Screening crystals that contain titanium for a wanted heat capacity at 300 K

Goal: find, among 11 crystals that contain titanium, a crystal whose heat capacity at 300 K is 17.62 J/(K·mol of atoms) give or take 0.30 J/(K·mol of atoms). Method: PET-OMAD-S, code: UPET, one crystal per run. From earlier calculations we already know the volume per atom of every candidate. Here they are:

```
candidate	structure	volume per atom (Å³)
Ti3Al	Cu3Au type	16.10
Ti2TaB6	R-3m	8.58
Ti3InC	Pm-3m	14.81
TiAlCu	P3m1	14.35
TiAlCuIr	F-43m	13.74
TiCu	P4/nmm	13.82
TiFe	CsCl type	12.40
Ti2RuMo	P4/mmm	14.67
TiV2B6	R-3m	7.88
HfTi3Ni4Sn4	P-43m	17.26
TiC	rock salt	9.89
```

Among crystals that contain titanium, a larger volume per atom mostly goes with a higher heat capacity at 300 K, according to earlier results. This tells us where to look first.

1. We start with Ti3Al, which gives 23.20 J/(K·mol of atoms).
2. That is too high, so next we take a crystal with a smaller volume per atom: TiFe, whose volume per atom is 12.40 Å³. It gives 22.80 J/(K·mol of atoms).
3. The result is above the target. We move to a smaller volume per atom and pick TiV2B6 (7.88 Å³), which gives 15.05 J/(K·mol of atoms).
4. A linear estimate from the last two results points to a volume per atom of about 9.38 Å³. The closest remaining candidate is TiC, at 9.89 Å³. It gives 17.49 J/(K·mol of atoms).

This is within the tolerance, so the search ends with this crystal after four runs.